# Matching a required band gap within a set of films that contain aluminium

We now seek, among 14 films that contain aluminium, a crystal with a band gap of 1.174 eV, allowing 0.070 eV. The band gap is obtained with LDA in Quantum ESPRESSO 7.5 for one candidate after another. We begin from the mean nearest-neighbour distance of the candidates, available from earlier calculations and listed below.

| candidate | crystal structure | film | mean nearest-neighbour distance (Å) |
|---|---|---|---|
| AlSb(110) | zinc blende | 19.5 Å | 2.6348 |
| AlRu(110) | CsCl type | 12.5 Å | 2.5480 |
| AlCo2Pb2(10-10) | P-3m1 | 3.5 Å | 2.4301 |
| ScAlN2(110) | P4/mmm | 8.5 Å | 2.0491 |
| AlGaInN3(001) | P2_1 | 9.8 Å | 1.8867 |
| Ga3AlN4(010) | Cm | 7.9 Å | 1.8546 |
| AlAs(10-10) | – | 14 Å, As at the surface | 2.4120 |
| YScAlN3(11-20) | P3m1 | 9.5 Å | 2.0303 |
| TiAlRu2(110) | – | 8 Å, Ti at the surface | 2.5493 |
| ZrAl2Ru3(110) | – | 12 Å, Zr at the surface | 2.5503 |
| Al2Ga3P5(010) | Cm | 5.7 Å | 2.3189 |
| SrAlAg2Sb(100) | I4mm | 8.9 Å | 2.6868 |
| Al2Ru(311) | antifluorite | 12.2 Å | 2.4297 |
| GaAl3As4(11-20) | R3m | 4.0 Å | 2.3770 |

Earlier results for films that contain aluminium show that those with a larger mean nearest-neighbour distance mostly have a smaller band gap. This guides the choice of the next candidate. We begin with SrAlAg2Sb(100) and obtain 0.000 eV. Too low. Following the rule of thumb, we choose Al2Ga3P5(010), whose mean nearest-neighbour distance of 2.3189 Å is smaller, and find 0.324 eV. Since the value is too low, the next candidate is ScAlN2(110), with a smaller mean nearest-neighbour distance of 2.0491 Å. Its result is 1.216 eV. The result meets the target of 1.174 eV within the tolerance, and this crystal is the one sought.